Here the question is which of 10 crystals of space group Pmmn reaches a density of 10.45 g/cm³, give or take 0.20 g/cm³. The density is computed for one candidate at a time, with PBEsol in Quantum ESPRESSO 7.5.

The table gives the known mean atomic mass of every candidate.

| candidate | mean atomic mass (u) |
|---|---|
| CoNi | 58.8 |
| HfTi3Si4 | 54.3 |
| Ti3Sn | 65.6 |
| ZrTiC2 | 40.8 |
| Fe2PbS2O | 66.5 |
| BaFe2S2O | 54.9 |
| CoCu | 61.2 |
| CaMgO2 | 24.1 |
| CuPt | 129.3 |
| AlAg | 67.4 |

We can use a trend from earlier results for crystals of space group Pmmn: those with a higher mean atomic mass mostly show a higher density. First, Ti3Sn is calculated, with a result of 6.27 g/cm³. The result is too low. Going to a higher mean atomic mass leads us to AlAg (mean atomic mass 67.4 u), with a result of 6.96 g/cm³. The value is too low. CuPt, whose mean atomic mass is higher at 129.3 u, comes next and gives 16.14 g/cm³. After three runs, we stop the search without having found the crystal we were looking for. The rule we followed, together with the values obtained so far, places the wanted mean atomic mass between 67.4 u and 129.3 u. No candidate left on the list lies in that interval. The nearest value we obtained was 6.96 g/cm³, for AlAg.